# Effect of pressure on the lattice parameter c of ZnAl2SiO6 (P-3m1)

The aim is to find the pressure at which the lattice parameter c of ZnAl2SiO6 (P-3m1) reaches 13.4011 Å, within 0.0200 Å. This is determined by calculations with MACE-MPA-0+D3(BJ) in MACE 0.3.16. Results may be obtained at 0, 1.5, 3 and 4.5 GPa, but not at intermediate or other settings.

The search begins at 0 GPa, where the result is 13.7506 Å. At this stage the result was too high. It is known that pressure usually shortens the lattice parameters. Accordingly, the search moved to 1.5 GPa, where the calculated value was 13.6331 Å.

A linear estimate from the last two runs places the target near 4.5 GPa. The closest available setting is 4.5 GPa, which gives 13.3875 Å. This result lies within the tolerance, and the search ended.